Using MACE-MPA-0 in MACE 0.3.16, I searched for the strain along [0001] under uniaxial stress at which AlGaO3 (R3c) has a volume per atom of 9.426 Å³, within 0.009 Å³. Calculations are possible at 0, +0.8, +1.6 and +2.4 % only, and at no other setting.

My first run was at 0 %, and the result is 9.312 Å³. So far the value is too low. Since stretching a crystal usually gives it more volume, I moved to +1.6 %, which gives 9.401 Å³. A straight line through the two latest runs points to about +2.05 %. The nearest available setting is +2.4 %, where I obtained 9.446 Å³. Between the adjacent settings +1.6 % and +2.4 %, the results bracket 9.426 Å³, but both miss it by more than the tolerance. The closest is +2.4 %, which gives 9.446 Å³. Interpolating linearly, I would expect 9.426 Å³ at about +2.04 %.